## Selecting among films with (110) faces by surface energy

The question to be answered is which of 11 films with (110) faces has a surface energy of 1.44 J/m², within 0.09 J/m². The surface energy is calculated for one candidate at a time with LDA in SIESTA. Earlier calculations provide the mean nearest-neighbour distance for every candidate, as given in the following table.

| candidate | crystal structure | film | mean nearest-neighbour distance (Å) |
|---|---|---|---|
| MnPtSb(110) | half-Heusler | 6.6 Å | 2.58 |
| Pd(110) | fcc | 8.2 Å | 2.64 |
| ZnTe(110) | zinc blende | 6.6 Å | 2.59 |
| AlPt(110) | CsCl type | 17.3 Å | 2.59 |
| Ti2C(110) | Fd-3m | 8.6 Å | 2.06 |
| AlCo(110) | CsCl type | 5.9 Å | 2.39 |
| MgGeAs2(110) | I-42d | 10.6 Å | 2.45 |
| ZnCdPt2(110) | P4/mmm | 4.1 Å | 2.66 |
| GeSnSe2(110) | Cmc2_1 | 8.3 Å | 2.63 |
| NbO(110) | Pm-3m | 6.9 Å | 1.98 |
| In(110) | bcc | 10.5 Å | 3.14 |

For films with (110) faces, earlier results indicate that the surface energy is mostly lower where the mean nearest-neighbour distance is larger. This trend is used in choosing the next candidate.

GeSnSe2(110) is calculated first. The result is 0.42 J/m².

A value below the target calls for a crystal with a smaller mean nearest-neighbour distance. The choice falls on AlCo(110) (2.39 Å), which yields 2.75 J/m².

From a linear estimate based on the last two results, the target should be met at a mean nearest-neighbour distance near 2.52 Å. The closest candidate left is MnPtSb(110), with 2.58 Å, for which 1.44 J/m² is obtained.

For MnPtSb(110), a value of 1.44 J/m² is found, which meets the target. The search is therefore complete after three runs.